At which biaxial strain in the (001) plane does the band gap of Ba2SnO4 (I4/mmm) come to 3.577 eV, within 0.020 eV? This is determined here by calculations with r2SCAN+rVV10, carried out in VASP. Before these calculations, all structures were relaxed with r2SCAN. Runs can be performed at -1.6, -0.8, 0, +0.8 and +1.6 %, and at no settings in between.

A first calculation at +0.8 % returns 3.359 eV.

The value is below the target. Since one run alone does not indicate the direction, a second calculation follows at +1.6 %, yielding 3.287 eV.

A linear estimate from the last two results places the target near −1.62 %, so the next run is at −1.6 %, the closest available setting. It yields 3.587 eV.

Since this falls within the tolerance, the search is finished.